### Searching crystals that contain lanthanum for a given shear modulus

Among 10 crystals that contain lanthanum, one is sought whose shear modulus is 69.8 GPa, within 2.0 GPa. Each candidate is calculated in turn, using SevenNet-0+D3(BJ) in SevenNet. Earlier calculations give the volume per atom for every candidate. They are listed below.

```
candidate	structure	volume per atom (Å³)
LaY2NbO7	Cmcm	13.715
KLaZr2O6	P4/mmm	14.354
LaZnPO	P4/nmm	17.460
La2LuTaO7	Cmmm	14.427
La2AlGaO6	R-3	11.403
Li6LaYAs4	P2/m	17.646
SrLa2ZrO6	P2_1/c	15.704
La2ZrPbO6	P2_1/c	16.411
KLaTi2O6	Amm2	11.988
La2ScAlO6	C2/m	12.049
```

Among crystals that contain lanthanum, the volume per atom and the shear modulus mostly move in opposite directions. So a larger volume per atom points to a lower shear modulus. This guides the next choice. The first calculation is for LaZnPO. Its shear modulus is 37.9 GPa. The result is too low. The next candidate is LaY2NbO7, with a smaller volume per atom of 13.715 Å³. It gives 73.2 GPa. A straight line through the last two results puts the target at a volume per atom of about 14.076 Å³. Of the candidates left, KLaZr2O6 comes nearest, at 14.354 Å³. It gives 78.7 GPa. The result for KLaZr2O6 goes the wrong way. The volume per atom is therefore not the only factor. The search continues. Being above the target, this calls for a larger volume per atom. SrLa2ZrO6, at 15.704 Å³, gives 45.1 GPa. By a linear estimate, the target needs a volume per atom of about 14.712 Å³. Among the remaining crystals, La2LuTaO7 is closest (14.427 Å³). It gives 68.0 GPa. This crystal is the one sought. The search took five runs.